## Worked example: the biaxial strain in the (0001) plane at which Ga3SbAsP (P3m1) reaches a given density

We wish to know the biaxial strain in the (0001) plane at which the density of Ga3SbAsP (P3m1) comes to 5.34 g/cm³, give or take 0.01 g/cm³. Calculations with LDA, carried out in CP2K 2026.2, will settle the question. Only the settings -1.5, -0.75, 0, +0.75 and +1.5 % can be computed. Intermediate values are not available.

Starting at 0 %, the result is 5.22 g/cm³. It is known that stretching a crystal usually lowers its density. With the present result too low, that points us towards -0.75 %, and the calculation there gives 5.28 g/cm³.

Drawing a straight line through the two most recent results, we expect the target near -1.50 %. We therefore run at -1.5 %, the closest setting to hand, and obtain 5.34 g/cm³. This is within the tolerance, so the search stops here.

For reference, the following table gathers every run made in this exercise, in the order performed.

\begin{tabular}{lr}
\hline
strain (\%) & density (g/cm³) \\
\hline
0 & 5.22 \\
-0.75 & 5.28 \\
-1.5 & 5.34 \\
\hline
\end{tabular}